Finding the biaxial strain in the (100) plane that gives Sc2Ge2O7 (C2/m) a chosen minimum direct gap

Using LDA in Quantum ESPRESSO 7.5, we search for the biaxial strain in the (100) plane at which the minimum direct gap of Sc2Ge2O7 (C2/m) comes to 4.46 eV, allowing a deviation of 0.01 eV. A relaxation with HSE06 precedes these calculations and fixes the crystal structures. The setting must come from the list -1.5, -0.75, 0, +0.75 and +1.5 %, as these are the only values at which a run is possible.

We begin at +0.75 % and obtain 4.40 eV. This value is too low, and one run does not tell us which way to go, so we add a second run at -0.75 %. It gives 4.49 eV. Drawing a straight line through the last two results, we expect the target at about -0.25 %. The nearest setting we can use is 0 %, which yields 4.46 eV. The value falls within the tolerance, which concludes the search.